Target for Co3Pd (P-3m1): density of 9.724 g/cm³, tolerance 0.010 g/cm³. The setting varied is strain along [0001] under uniaxial stress. Calculations use MEAM in LAMMPS. We can compute at -3, -1.5, 0, +1.5 and +3 %, and at no setting in between.

At 0 % the result is 9.671 g/cm³.

As stretching a crystal usually lowers its density, a value that is too low calls for a step toward -1.5 %. That run gives 9.724 g/cm³. This result is close enough to 9.724 g/cm³, and the search ends.